Among 12 crystals with the rock-salt structure that contain tellurium, a crystal with a lattice parameter a of 6.460 Å, within 0.030 Å, is sought. Candidates are calculated one after the other with r2SCAN in VASP.

For all candidates, the mean atomic mass is known in advance. The values are given in the following table.

| candidate | mean atomic mass (u) |
|---|---|
| CrTe | 89.80 |
| MgTe | 75.95 |
| LaTe | 133.25 |
| BiTe | 168.29 |
| PbTe | 167.40 |
| PdTe | 117.01 |
| ScTe | 86.28 |
| YTe | 108.25 |
| AsTe | 101.26 |
| HgTe | 164.09 |
| CaTe | 83.84 |
| GeTe | 100.11 |

Among crystals with the rock-salt structure that contain tellurium, a higher mean atomic mass has mostly been found together with a larger lattice parameter a in earlier results. The choice of the next candidate is guided by this. A first calculation was made for YTe, giving 6.164 Å. Since the result was too low, PdTe was chosen next for its higher mean atomic mass of 117.01 u. A value of 5.571 Å was obtained. With PdTe, the result moved in the wrong direction, contrary to the rule of thumb. The mean atomic mass alone is evidently not decisive, and the search was carried on. Since the result was too low, BiTe was chosen next for its higher mean atomic mass of 168.29 u. A value of 6.471 Å was obtained. This crystal is therefore taken to be the one sought, and the search is concluded after three runs.